I sought the pressure at which the minimum direct gap of Tl3PBr6 (Fm-3m) reaches 0.25 eV within 0.02 eV, using PW91 calculations in GPAW 26.7.0. The structures used here had been relaxed with PBE in advance. Calculations can be carried out only at the following settings: 0, 0.5, 1 and 1.5 GPa.

The initial calculation at 0 GPa resulted in 0.66 eV.

Starting from an extreme setting gave a value that was too high. With every remaining setting on one side, 0.5 GPa was tried next, and the result was 0.51 eV.

From a linear estimate through the last two points, the target should lie at roughly 1.37 GPa. I chose 1.5 GPa as the nearest available setting, which gave 0.26 eV.

With 0.26 eV at 1.5 GPa, the target of 0.25 eV is met after three runs in total.